Which share of Te replaced by Se gives Te (P3_221) the wanted volume per atom

For Te (P3_221), we vary the share of Te replaced by Se and calculate the volume per atom with PBE+D3 in CP2K 2026.2 until it meets 33.79 Å³, within 0.40 Å³. The available runs cover 0, 33.3, 66.7, 83.3 and 100 % and no other settings.

At 100 %, the first calculation yields 25.74 Å³. An extreme setting gives the first value, and that value is too low. The search therefore continues on the one remaining side with 66.7 %, which returns 27.84 Å³. Continuing in the same direction, we run at 0 %, which returns 33.99 Å³. With the result inside the tolerance around the target of 33.79 Å³, the search finishes after three runs. Interpolating between the runs puts exactly 33.79 Å³ at about 2.2 %.